Target: a minimum direct gap of 4.27 eV, within 0.06 eV. Candidates: 11 crystals that contain aluminium. Method: mBEEF in VASP, one candidate per run.

For each candidate, the formation energy from earlier calculations is as follows:

| candidate | formation energy (eV/atom) |
|---|---|
| AlAuS2 (P6_3/mmc) | -0.8350 |
| Al2CO (P-4m2) | -1.4672 |
| ZnAlSbS (R3m) | -0.5228 |
| CaAl2Te4 (P-42m) | -0.8431 |
| AlIn3N4 (P-43m) | -0.3603 |
| Al2GaP2N (Imm2) | -0.6099 |
| Al2HgTe4 (P-42m) | -0.4873 |
| AlAgS2 (P6_3/mmc) | -0.8490 |
| LaYAl2O6 (P4/mmm) | -3.5627 |
| AlSe (Pnnm) | -0.7643 |
| GaAlP2 (R3m) | -0.6198 |

In earlier results for crystals that contain aluminium, those with a higher formation energy mostly have a smaller minimum direct gap. The choice of candidate follows this trend. The first run, on GaAlP2, yields 2.41 eV. A lower formation energy should raise the result, so Al2CO (-1.4672 eV/atom) follows and gives 1.96 eV. Against the rule of thumb, Al2CO lands further from the target. The formation energy alone does not decide the outcome, and the search continues. A lower formation energy should raise the result, so LaYAl2O6 (-3.5627 eV/atom) follows and gives 4.24 eV. This crystal fits the target, and no further candidates are needed.